Biaxial strain in the (001) plane required for a target density in Al4SbAs3 (P-43m)

For Al4SbAs3 (P-43m), the biaxial strain in the (001) plane is sought at which the density equals 3.814 g/cm³ to within 0.006 g/cm³. The runs are done with PBEsol in SIESTA 5.4.2. Runs are available only at -0.75, 0, +0.75 and +1.5 %.

A first calculation at +1.5 % yields 3.744 g/cm³. So far the value was too low. The next setting, +0.75 %, lies on the side indicated by the fact that stretching a crystal usually lowers its density. Its result was 3.771 g/cm³. A straight line through the last two runs reaches the target at about -0.44 %. The nearest available setting, -0.75 %, gives 3.828 g/cm³. With the target between the values at -0.75 % and +0.75 %, the run at 0 % comes next and gives 3.799 g/cm³. The search ends without a match. The target of 3.814 g/cm³ lies between the results for -0.75 % and 0 %, which are adjacent settings. Neither is within the tolerance. The nearer one is -0.75 %, with 3.828 g/cm³, and linear interpolation puts the target at about -0.39 %.